Which biaxial strain in the (0001) plane brings the mean nearest-neighbour distance of WMoS4 (P-3m1) to 2.377 Å? We accept results within 0.001 Å. Each run is done with SIESTA at the LDA level. The list of possible settings is fixed: -3, -2, -1 and 0 %. Runs at other settings are not possible.

We start at 0 %. The result is 2.391 Å. The last result is too high. The relevant physics is that stretching a crystal usually moves its atoms apart. −2 % lies on the side this suggests. Its result is 2.379 Å. We moved in the right direction but fell short. So we go on to −3 %. The result is 2.373 Å. −3 % and −2 % are neighbours among the available settings. Their results bracket the target of 2.377 Å. Neither result is close enough. The better of the two is −2 %, which gives 2.379 Å. On a straight line between them, the target would sit at about −2.3 %.

Here is the full list of runs. The order is the order in which they were made.

```
strain (%),mean nearest-neighbour distance (Å)
0,2.391
-2,2.379
-3,2.373
```